Locating a specified elastic constant C11 among crystals of space group P3m1

Which of 9 crystals of space group P3m1 has an elastic constant C11 of 84 GPa within 10 GPa? Candidates are calculated one at a time with MACE-MPA-0+D3(BJ) in MACE 0.3.16.

Candidate formation energies from earlier calculations are tabulated below.

```
candidate	formation energy (eV/atom)
Zn3Cd2HgTe6	-0.31
CuAsPCl	-0.21
Mg2AsCl	-1.09
ScAl2InN4	-1.15
GaAlN2	-1.09
Zn3Cd3Se5S	-0.64
MgZnCd2O4	-1.63
Mo4SeS7	-0.95
Al4GaInN6	-1.10
```

Among crystals of space group P3m1, formation energy and elastic constant C11 mostly move in opposite directions in earlier results: a higher formation energy goes with a lower elastic constant C11. The search uses this.

1. Starting with Mo4SeS7, the calculated elastic constant C11 is 288 GPa.
2. To bring the value down, a crystal with a higher formation energy is taken: CuAsPCl, at -0.21 eV/atom. Its result is 70 GPa.
3. By a linear estimate from the last two results, the target lies at a formation energy near -0.26 eV/atom. Zn3Cd2HgTe6, at -0.31 eV/atom, is the closest remaining candidate and gives 66 GPa.
4. The rule of thumb fails for Zn3Cd2HgTe6, whose result moved away from the target. The formation energy is not the sole influence. Further candidates follow. To raise the value, a crystal with a lower formation energy is taken: Zn3Cd3Se5S, at -0.64 eV/atom. Its result is 79 GPa.

This crystal meets the target of 84 GPa within tolerance. The search ends after four runs.